At which thickness of a film with (001) faces does ScN (rock salt) attain a minimum direct gap of 0.53 eV, within 0.01 eV? r2SCAN+D3(BJ)-ATM calculations in the unnamed code address this. Within this study, simulations are restricted to 6.8, 11.3, 15.8 and 20.3 Å.

The first run, at 15.8 Å, gives 0.31 eV.

The value falls short of the target. Since a single run gives no direction, we try 6.8 Å next, obtaining 0.53 eV. This value is within the tolerance, and the search stops here after two runs.